This search covers 11 crystals that contain cobalt. The target is a formation energy of -0.086 eV/atom, within 0.020 eV/atom, calculated with PBEsol in VASP for one candidate at a time.

For all candidates the mean atomic mass is known in advance, as listed here.

| candidate | mean atomic mass (u) |
|---|---|
| CoNi4 (I4/m) | 58.7 |
| MnFeCo3Pt3 (R-3m) | 109.1 |
| Co2NiRuSi8 (Pmmm) | 41.9 |
| CoNi2AuSn4 (P2/m) | 106.0 |
| Co2Cu2Ag (R-3m) | 70.6 |
| Co2Pd2RuSi5 (P4mm) | 57.2 |
| Co2TeO (P3m1) | 65.4 |
| CoNiPt2 (I4/mmm) | 126.9 |
| Al6CoRu3 (P3m1) | 52.4 |
| CoSb2 (Pnnm) | 100.8 |
| CoNi5Ir2Si8 (Pm) | 60.1 |

Earlier results for crystals that contain cobalt show that those with a higher mean atomic mass mostly have a higher formation energy. This guides the choice of candidates.

Starting with Co2Pd2RuSi5, the result is -0.463 eV/atom. As the value is below the target, CoSb2 is tried next, having a higher mean atomic mass (100.8 u). It yields -0.222 eV/atom. A straight line through the last two results puts the target at a mean atomic mass of about 125.4 u. Of the candidates left, CoNiPt2 comes nearest (126.9 u), and it gives -0.086 eV/atom. This crystal is the one sought, and the search ends here.